We looked for the biaxial strain in its plane at which the electron affinity of BiSbTe3 (single layer) comes to 3.7 eV, allowing a tolerance of 0.1 eV. Each run used PBE+D3(BJ) in VASP. Bear in mind that we can only look at -3, -1.5, 0, +1.5 and +3 %, since those are the settings for which runs can be done here.

The search begins at +1.5 %, which gives 4.5 eV.

The result lies above the target. To learn which way to move, a second run was made at 0 %, and it gives 4.2 eV.

From the last two runs, a linear estimate places the target at about −2.5 %. At −3 %, the closest available setting, the result is 3.7 eV.

This is within the tolerance of the target, so the search stops here after three runs.